Screening of crystals that contain aluminium for a target minimum direct gap

Among 12 crystals that contain aluminium, a crystal with a minimum direct gap of 0.789 eV, within 0.100 eV, is sought. Candidates are calculated one after the other with HSE06@PBE in GPAW. Before the values were calculated, the structures were relaxed with PBEsol. The following table gives the mean atomic mass, already known, for each candidate.

| candidate | structure | mean atomic mass (u) |
|---|---|---|
| Al2InP3 | Imm2 | 44 |
| InAlN2 | C2 | 42 |
| AlBPN | P3m1 | 21 |
| AlGaIn2Sb4 | Pmm2 | 102 |
| AlIn3N4 | C2/m | 53 |
| Al2GaP2N | I-4m2 | 33 |
| Zn2AlGa2InO8 | Pm | 39 |
| AlIn3P4 | P-4m2 | 62 |
| AlBO3 | R-3c | 17 |
| AlGa2BAs4 | Pm | 60 |
| Zn2Al2O5 | P6_3/mmc | 29 |
| AlInBN3 | P3m1 | 32 |

Among crystals that contain aluminium, a higher mean atomic mass has mostly been found together with a smaller minimum direct gap in earlier results. The choice of the next candidate is guided by this. A first calculation was made for AlInBN3, giving 1.405 eV. Since the result was too high, Zn2AlGa2InO8 was chosen next for its higher mean atomic mass of 39 u. A value of 3.390 eV was obtained. With Zn2AlGa2InO8, the result moved in the wrong direction, contrary to the rule of thumb. The mean atomic mass alone is evidently not decisive, and the search was carried on. Since the result was too high, AlIn3P4 was chosen next for its higher mean atomic mass of 62 u. A value of 1.887 eV was obtained. That is too high, so the next candidate should have a higher mean atomic mass: AlGaIn2Sb4, with a mean atomic mass of 102 u. It gives 0.720 eV. This is the crystal that was looked for, and no further candidates are examined. In total, four runs were required.